Using MACE-MPA-0 in MACE, we calculate the Debye temperature of 11 crystals of space group R-3m that contain oxygen one by one until we find a Debye temperature of 680.0 K within 20.0 K. The mean atomic mass is already known for every candidate and is listed below.

```
candidate   mean atomic mass (u)
Zr4HfO10                      47
Li3NbGa3O8                    30
Mg3ZnSi2O8                    23
Zn2PdPtO4                     62
LiAg7O4                       69
Cu3AuO2                       70
KSbO2                         48
Mg2Ga3InO8                    36
ScZn2Al3O8                    27
BaGeO3                        52
Sc3Zn2GaO8                    33
```

Among crystals of space group R-3m that contain oxygen, a higher mean atomic mass has so far mostly gone with a lower Debye temperature. This guides the choice of the next candidate.

For Li3NbGa3O8, the first crystal we calculate, the Debye temperature is 468.9 K. As the value falls short of the target, the next candidate is chosen with a lower mean atomic mass. This is Mg3ZnSi2O8 (23 u), which yields 778.6 K. Drawing a straight line through the last two results, we expect the target at a mean atomic mass of roughly 25 u. We take ScZn2Al3O8 (27 u) and obtain 674.5 K. That makes it the crystal we set out to find.